## A search among crystals of space group I-4 for a specified formation energy

This brief records a search among 14 crystals of space group I-4 for a formation energy of -2.9459 eV/atom (tolerance 0.1000 eV/atom). Each candidate is calculated in turn with VASP 6.6.1 at the LDA level. Previous calculations give the following volumes per atom for the candidates.

```
candidate,volume per atom (Å³)
Zn2GeSnAs4,23.20
AgAuHgSiSe4,24.42
SrTiNbPbO6,12.18
Hg2GeSe4,25.19
BeSeO4,12.39
ZnCu2SiSe4,20.24
Cu2HgSnTe4,28.71
MgZnCd2Te4,31.34
Zr2SiGeO8,9.89
ZnAlBiS4,23.07
MgGePb2N4,14.84
Cu2HgSnSe4,23.53
Ga2CdS4,21.36
Pd3P,13.71
```

Previous calculations on crystals of space group I-4 show that a higher formation energy is mostly found together with a larger volume per atom. The next candidate is chosen with this in mind.

Calculation begins with ZnAlBiS4, which gives -0.6934 eV/atom. Being too high, the last result points to a smaller volume per atom. Zr2SiGeO8, with 9.89 Å³, is calculated next and gives -3.2700 eV/atom. The straight line through the two most recent results reaches the target near a volume per atom of 11.55 Å³. SrTiNbPbO6, with 12.18 Å³, is the closest candidate left. Its result is -3.0091 eV/atom. This crystal therefore meets the requirement, and the search concludes after three runs.